Calculations with PBEsol in VASP 6.6.1 are used, one candidate at a time, to find which of 12 crystals that contain nitrogen has a longitudinal speed of sound of 4.0 km/s to within 0.2 km/s.

The mean atomic mass is already known for every candidate and is listed below.

\begin{tabular}{lrr}
\hline
candidate & structure & mean atomic mass (u) \\
\hline
GaAlN2 & P-4m2 & 31.18 \\
ScGaN2 & Cm & 35.67 \\
Sc4AlN5 & C2/m & 27.68 \\
SiGe5N8 & R-3m & 35.95 \\
Sc4AlN5 & I4/mmm & 27.68 \\
NbVN2 & P3m1 & 42.97 \\
Y2ScAlN4 & C2/m & 38.22 \\
BaSrNF & R3m & 64.49 \\
GaInN2 & Pmc2\_1 & 53.14 \\
Zr3C2N & I4/mmm & 51.95 \\
GaIn2N3 & Immm & 56.90 \\
AlSbN2 & R-3m & 44.19 \\
\hline
\end{tabular}

Earlier results for crystals that contain nitrogen show that those with a higher mean atomic mass mostly have a lower longitudinal speed of sound. This guides the choice among the candidates.

First, Zr3C2N is calculated, giving a longitudinal speed of sound of 8.4 km/s. With the value too high, BaSrNF follows, having a higher mean atomic mass of 64.49 u. It gives 4.1 km/s. This crystal is therefore the one that was sought.